The aim is to find which of 16 crystals of two elements has a Debye temperature of 926.11 K, to within 30.00 K. The Debye temperature is calculated for one candidate at a time with AM05 in VASP.

The candidates and their volume per atom, taken from earlier calculations, are shown below.

| candidate | volume per atom (Å³) |
|---|---|
| TiAs (rock salt) | 16.754 |
| NiSi2 (fluorite) | 12.955 |
| Mg2Si (antifluorite) | 21.111 |
| AlN (wurtzite) | 10.451 |
| GaAs (zinc blende) | 22.767 |
| CdS (wurtzite) | 25.056 |
| InN (rock salt) | 12.541 |
| ScIn3 (Cu3Au type) | 22.143 |
| HfN (rock salt) | 11.275 |
| Co3Pt (Cu3Au type) | 11.649 |
| SnSe (rock salt) | 26.364 |
| NiPt3 (Cu3Au type) | 13.877 |
| Y2Se3 (P-3m1) | 25.979 |
| SiC (zinc blende) | 10.331 |
| Si7Ge (P-43m) | 20.419 |
| GaN (wurtzite) | 11.344 |

Earlier results for crystals of two elements show that those with a larger volume per atom mostly have a lower Debye temperature, which guides the choice of candidate. The first calculation, for Si7Ge, gives a Debye temperature of 567.56 K. As the result is too low, the search moves to a smaller volume per atom, choosing Co3Pt (11.649 Å³). This gives 437.17 K. Against expectation, the value for Co3Pt is further from the target, so the volume per atom is only part of the picture. As the result is too low, the search moves to a smaller volume per atom, choosing SiC (10.331 Å³). This gives 1141.18 K. On a linear estimate, the target corresponds to a volume per atom near 10.734 Å³. Among the remaining crystals AlN is closest, at 10.451 Å³, and its result is 916.94 K. The search ends with AlN, whose value of 916.94 K meets the target of 926.11 K. In total, four runs were made.